**Screening crystals that contain germanium for a target band gap**

We search 9 crystals that contain germanium for a band gap of 1.70 eV, within 0.20 eV, running SCAN in VASP on a single candidate at each step. Before these calculations, we relax all crystal structures with HSE06. We already know the mean atomic mass of each candidate. The values follow.

\begin{tabular}{lr}
\hline
candidate & mean atomic mass (u) \\
\hline
MgGeO3 (Cmcm) & 29 \\
MgGeO3 (R-3) & 29 \\
Ge3Se5O (P1) & 70 \\
Cu2HgGeS4 (I-42m) & 66 \\
SiGeO4 (F-43m) & 27 \\
Mg2GeSnO6 (C2/m) & 34 \\
ZnGeO3 (R-3) & 37 \\
Ge3Se4O2 (P1) & 63 \\
ZnGeAs2 (I-42d) & 72 \\
\hline
\end{tabular}

The search draws on earlier results for crystals that contain germanium, which show that a higher mean atomic mass mostly comes with a smaller band gap.

A calculation on Cu2HgGeS4 opens the search and returns 0.28 eV. Since the value is too low, the next choice is Ge3Se4O2, with a lower mean atomic mass of 63 u. The calculation returns 1.59 eV. This crystal matches the target of 1.70 eV, so no further candidate is needed.